The task is to find which of 11 crystals that contain gallium has a volume per atom of 17.8 Å³, give or take 0.4 Å³. Each candidate is calculated in turn with AM05, using VASP. The following table shows the mean atomic mass of each candidate, a property available before the search begins.

<table>
<tr><th>candidate</th><th>mean atomic mass (u)</th></tr>
<tr><td>Ga4Pb (P4/nbm)</td><td>97.2</td></tr>
<tr><td>GaP (zinc blende)</td><td>50.3</td></tr>
<tr><td>LiGaSeS (I2_12_12_1)</td><td>46.9</td></tr>
<tr><td>LaGaGe (I4_1md)</td><td>93.8</td></tr>
<tr><td>AlGaBN3 (P3m1)</td><td>24.9</td></tr>
<tr><td>SrGa3Pt (I4mm)</td><td>98.4</td></tr>
<tr><td>Nb2GaC (P6_3/mmc)</td><td>66.9</td></tr>
<tr><td>Sc3GaN4 (P-43m)</td><td>32.6</td></tr>
<tr><td>LaGa2 (P6/mmm)</td><td>92.8</td></tr>
<tr><td>Ga2SbAs (R3m)</td><td>84.0</td></tr>
<tr><td>GaBAs2 (R3m)</td><td>57.6</td></tr>
</table>

The choice of candidates is guided by what earlier results show for crystals that contain gallium: a higher mean atomic mass usually comes with a larger volume per atom.

For Sc3GaN4, tried first, the volume per atom is 13.5 Å³. The result is below the target. Turning to a crystal with a higher mean atomic mass, we pick GaBAs2 (57.6 u) and get 18.0 Å³. With this, the target of 17.8 Å³ is met within the tolerance, and the search among the crystals is over.